For GaIn3P4 (Amm2), the biaxial strain in the (001) plane is sought that gives a band gap of 1.23 eV, with a tolerance of 0.01 eV. All runs use HSE06@PBE in GPAW. No relaxation was performed at this stage. The structures had already been relaxed with r2SCAN. The protocol allows calculations at 0, +0.75, +1.5 and +2.25 % and at no intermediate or further settings.

Starting at +1.5 %, the calculation yields 1.14 eV. This is too low. As the direction is not yet known, a second run is made at +2.25 %, giving 1.05 eV. The last two runs, joined by a straight line, place the target at about +0.75 %. At +0.75 %, the nearest setting available, the result is 1.23 eV. The result agrees with the target of 1.23 eV to within the tolerance, so the search is complete after three runs.